**Selecting from crystals of four elements by target volume per atom**

Among 11 crystals of four elements, the task is to find a crystal whose volume per atom is 45.4 Å³ to within 0.4 Å³. The volume per atom is calculated with PBE+U, in VASP, candidate by candidate. Each candidate's mean atomic mass is known in advance:

```
candidate	mean atomic mass (u)
Ca6FeCo3O12 (R32)	30.2
Rb2FeGe2O6 (C222_1)	42.5
Rb4CdNi3F12 (R-3m)	42.9
CrFeNi4O8 (C2/m)	33.6
Rb2GdAgI6 (Fm-3m)	119.7
EuTmCuS3 (Cmcm)	80.1
LiVGeO4 (Cmcm)	27.8
BaLuMn2O5 (P4/nmm)	55.8
Mn2CrGaO5 (P6_3/mmc)	34.6
Mn2FeAs2O9 (I4cm)	32.8
Ca2VNi3O8 (P2/c)	31.1
```

Among crystals of four elements, a higher mean atomic mass has mostly gone with a larger volume per atom in earlier results. The choice follows this. Candidate one is Ca2VNi3O8: 11.8 Å³. The last result is too low, so a crystal with a higher mean atomic mass comes next: EuTmCuS3, at 80.1 u. It gives 21.3 Å³. The result falls short, so a higher mean atomic mass is tried: Rb2GdAgI6, at 119.7 u, gives 45.2 Å³. This crystal is the one sought, and the search ends.